## Finding the strain along [0001] under uniaxial stress at which Al2Cu4Pt (R3m) reaches a target density

Calculations with PBE in SIESTA are used to determine the strain along [0001] under uniaxial stress at which the density of Al2Cu4Pt (R3m) equals 8.74 g/cm³, within a tolerance of 0.01 g/cm³. Each run must use one of the following settings: -1.6, -0.8, 0, +0.8 and +1.6 %.

We begin at 0 % and obtain 8.77 g/cm³. It is known that stretching a crystal usually lowers its density. With the present value too high, the search therefore continues with +1.6 %, and the result is 8.71 g/cm³. From the last two runs, a linear estimate gives about +0.80 %. The next run is made at +0.8 %, the setting closest to it, with the result 8.74 g/cm³. Since this is within the tolerance, the search is complete.